Selection of crystals that contain tantalum by effective electron mass

To find which of 14 crystals that contain tantalum came to an effective electron mass of 0.337 mₑ, within 0.040 mₑ, candidates were calculated singly in Quantum ESPRESSO with PBE.

The band gap of each candidate, known from earlier calculations, was as follows.

| candidate | band gap (eV) |
|---|---|
| NaLiTaNbS6 (R3) | 0.943 |
| Ta2O5 (I4/mmm) | 1.737 |
| TaNbAg2O6 (R-3) | 1.555 |
| TaAgN2 (R-3m) | 0.845 |
| K2TaNbO6 (Fm-3m) | 1.806 |
| TaNb2VO10 (P1) | 1.659 |
| TaNbSb2O10 (P1) | 2.125 |
| TaO2F (P4_2/mmc) | 2.111 |
| Li2TaSbO6 (R-3) | 2.938 |
| TaNbH2O6 (R3) | 2.453 |
| YTaO4 (I4_1/amd) | 4.447 |
| LiTa2AgO6 (R3) | 2.395 |
| Ta2NbVO10 (Amm2) | 1.890 |
| KTaO3 (R-3) | 4.522 |

The search was guided by a trend seen earlier for crystals that contain tantalum: where the band gap was larger, the effective electron mass was mostly larger as well.

The calculation for K2TaNbO6, the starting candidate, gave 0.409 mₑ. The result was too high, so a crystal with a smaller band gap was taken next: TaNb2VO10, whose band gap is 1.659 eV. It gave 1.505 mₑ. Against expectation, TaNb2VO10 moved the result away from the target, showing that the band gap did not settle the matter. A candidate with a smaller band gap was needed because the result was too high. TaAgN2, with 0.845 eV, gave 0.347 mₑ. This crystal matched the target of 0.337 mₑ, and the search was ended after three runs.